## Candidates for a target ionisation energy among films with (100) faces

Among 12 films with (100) faces, a crystal with an ionisation energy of 5.659 eV ± 0.080 eV is sought. Candidates are calculated one by one with LDA in VASP. Structures: relaxed with PBE prior to the calculations reported here. Earlier calculations give the following values of the band gap for the candidates.

```
candidate       crystal structure    film  band gap (eV)
AlGa2As3(100)               I-4m2  10.2 Å          0.757
SnPb4S5(100)               I4/mmm   8.5 Å          1.085
TaSi2BiO8(100)              I-4m2  10.3 Å          2.265
AlIn2As3(100)               I-4m2   8.5 Å          0.893
Si3GeC2(100)                   C2  10.2 Å          0.207
ZrHfO4(100)                  Cmmm  10.3 Å          2.458
Sn2SeS(100)                Pmn2_1   4.1 Å          0.793
BaClF(100)                 P4/nmm  11.1 Å          4.898
Si2GeC(100)                Pmn2_1   8.6 Å          0.360
BiSb2I2Br(100)               P2_1   8.7 Å          1.144
AlGa4P5(100)                I-4m2   7.8 Å          1.192
ZrO2(100)                P4_2/nmc  12.7 Å          3.239
```

Among films with (100) faces, a larger band gap mostly goes with a higher ionisation energy, according to earlier results. The choice of the next candidate follows this trend. Run 1: Si2GeC(100), ionisation energy 4.966 eV. Since the result falls short of the target, the search turns to AlGa4P5(100), whose band gap is larger, at 1.192 eV. Its result is 5.615 eV. This crystal satisfies the tolerance for the target value 5.659 eV, which ends the search after two runs.